The question is which of 12 crystals of space group C2/c has a minimum direct gap of 2.78 eV, within 0.20 eV. The minimum direct gap is calculated with PBE in VASP 6.6.1, one candidate at a time.

Previously calculated values of the mean nearest-neighbour distance are shown below. Each row is one candidate.

| candidate | mean nearest-neighbour distance (Å) |
|---|---|
| MgTiO3 | 1.85 |
| InAuO3 | 2.05 |
| CO2 | 1.38 |
| KCrS2 | 2.50 |
| Ag2PbO2 | 2.14 |
| MgSiO3 | 1.71 |
| Ag2PdP2O7 | 1.72 |
| SnO2 | 1.99 |
| LiAuS2 | 2.40 |
| K2SiO3 | 2.00 |
| Si2GeO6 | 1.66 |
| CuSbS2 | 2.33 |

Candidates are chosen with one trend in mind. In earlier results for crystals of space group C2/c, those with a larger mean nearest-neighbour distance mostly show a smaller minimum direct gap.

For KCrS2, the first candidate, the minimum direct gap is 0.22 eV.

This is too low. So a crystal with a smaller mean nearest-neighbour distance is next: Ag2PbO2, with 2.14 Å. It gives 1.66 eV.

A linear estimate from the last two results points to a mean nearest-neighbour distance near 1.86 Å. The closest remaining candidate is MgTiO3 (1.85 Å). Its result is 3.93 eV.

From a straight line through the last two results, the mean nearest-neighbour distance should be about 2.00 Å. K2SiO3, with 2.00 Å, is the nearest one left. It gives 2.72 eV.

This matches the target of 2.78 eV within the tolerance. The search ends with this crystal.